# TiTaW2Mo4 (R-3m): reaching a set density by adjusting biaxial strain in the (0001) plane

For TiTaW2Mo4 (R-3m), I want to know at which biaxial strain in the (0001) plane the density equals 12.67 g/cm³ to within 0.01 g/cm³. I run LAMMPS with EAM at a series of settings to find out. I can only run calculations at the following settings: -1, -0.5, 0, +0.5 and +1 %.

I started at 0 %, which gives 12.53 g/cm³. The value so far was too low. Since stretching a crystal usually lowers its density, I moved to -1 %, on the side this points to, and obtained 12.67 g/cm³. This meets the target within the tolerance, so I concluded the search after two runs.